## Search over biaxial strain in the (100) plane for the target band gap of ScAl2InN4 (Pm)

The task is to determine the biaxial strain in the (100) plane that brings the band gap of ScAl2InN4 (Pm) to 3.19 eV within 0.01 eV. All runs use G0W0@PBE in VASP 6.6.1. Structural relaxation was done separately, with PBEsol, prior to these calculations. Only the settings 0, +0.5, +1 and +1.5 % can be run.

Run 1 at 0 %: 3.27 eV. The first run used an end setting of the range and the result was too high. Only settings on one side remain. The next run uses +0.5 %, which gives 3.20 eV. This satisfies the tolerance, so no further runs are needed. Total: two runs.